At which biaxial strain in the (001) plane does the volume per atom of Zn3CdHgSe5 (Imm2) come to 25.21 Å³, within 0.04 Å³? This is answered by Stillinger-Weber calculations carried out in LAMMPS 22 Jul 2025. Calculations can be carried out only at 0, +1, +2 and +3 %.

Starting at 0 %, the result is 24.72 Å³. It is known that stretching a crystal usually gives it more volume. With the current value too low, +2 % was therefore chosen next, and 25.19 Å³ was obtained. This result lies within the tolerance of the target value, so no further runs were made.